My aim was to find the share of In replaced by Al for which the formation energy of In4Sb3As (P-43m) comes to -0.1335 eV/atom with an accuracy of 0.0040 eV/atom. I did this with PBEsol in VASP 6.6.1. I could only run the calculations at 0, 25, 50, 75 and 100 %.

For a starting point I chose 25 %. This gave -0.1031 eV/atom. With the value too high and only one point so far, I needed a second run to see the trend. At 50 % I got -0.1208 eV/atom.

I drew a straight line through my last two results, which crosses the target near 68 %. The nearest setting available was 75 %, giving -0.1426 eV/atom. Neither 50 % nor 75 % gives a result within the tolerance of the target, although the target of -0.1335 eV/atom lies between their results and the two settings are neighbours. The best I could get was -0.1426 eV/atom with 75 %. A straight line between the two results reaches the target at roughly 65 %.